The question here is simple: which biaxial strain in the (111) plane gives Si (diamond) a strain normal to the plane of 0.415 %, to within 0.090 %? We answer it step by step with PBEsol calculations in VASP. Each calculation has to use one of the settings listed here: -2, -1, +1 and +2 %.

The first run, at +2 %, gives −0.876 %.

At the moment the value is too low. It helps to recall that a crystal that is stretched in a plane usually gets thinner across it. Following this, we choose +1 %, and the result is −0.451 %.

Using a linear estimate based on the last two runs, the target should lie at about −1.0 %. We try −1 %, the nearest available setting, which gives 0.475 %.

That is close enough to the target of 0.415 %, and we can stop.